For HfO2 (P2_1/c), the biaxial strain in the (001) plane is varied until the mean nearest-neighbour distance reaches 2.097 Å, within 0.002 Å. Each value comes from SevenNet-0 in SevenNet 0.13.0. Runs are only possible at the settings -0.75, 0, +0.75 and +1.5 %.

The search begins at 0 %, with a result of 2.085 Å.

The value so far is too low. Since stretching a crystal usually moves its atoms apart, the next setting is +0.75 %, which gives 2.096 Å. That is close enough to the target of 2.097 Å, and no further runs are needed.